## Formation energy of crystals of space group Cmc2_1: selection of a candidate

Which of 10 crystals of space group Cmc2_1 has a formation energy of −0.86 eV/atom, within 0.01 eV/atom? Candidates are calculated one at a time with r2SCAN in GPAW.

The mean atomic mass of each candidate is already known and is listed below.

\begin{tabular}{lr}
\hline
candidate & mean atomic mass (u) \\
\hline
ZrMo2N3 & 54.2 \\
Zn3Se2S & 64.4 \\
RbKSe3 & 72.3 \\
Mg2CdSe2S & 58.5 \\
Cs2S3 & 72.4 \\
ZrHf3Si4 & 92.4 \\
RbKTe3 & 101.5 \\
RbKS3 & 44.1 \\
Na6ZnSe2S2 & 38.7 \\
Li2GeS3 & 30.4 \\
\hline
\end{tabular}

The choice was guided by earlier results for crystals of space group Cmc2_1, in which a higher mean atomic mass mostly comes with a higher formation energy.

For the first candidate, Cs2S3, the result is −1.02 eV/atom. The value is under the target. Next is ZrHf3Si4, whose mean atomic mass is higher, at 92.4 u. The result is −0.89 eV/atom. From the last two results, a linear estimate gives roughly 97.0 u for the mean atomic mass. The candidate left that comes nearest is RbKTe3 (101.5 u). It gives −0.86 eV/atom. The search ends here, as this crystal fits the target. In total, three runs were made.